At what biaxial strain in the (0001) plane does the strain normal to the plane of MoN (P6_3/mmc) come to 1.47 %, within 0.10 %? Calculations with PET-OMAD-S in UPET will settle this. It is worth stating the constraint explicitly: the only settings available for runs are -2, -1, +1 and +2 %.

We begin at +1 % and obtain -0.67 %. The value so far is too low. Since a crystal that is stretched in a plane usually gets thinner across it, the next setting should lie on the side this indicates, and so we take -1 %, which gives 0.70 %.

If we draw a straight line through the last two points, it meets the target near -2.1 %. We take -2 %, the closest setting we have, and obtain 1.43 %. That lies within the tolerance of the target, so the search ends here.

The table below lists every run described above, in the order in which they were made.

| strain (%) | normal strain (%) |
|---|---|
| 1 | -0.67 |
| -1 | 0.70 |
| -2 | 1.43 |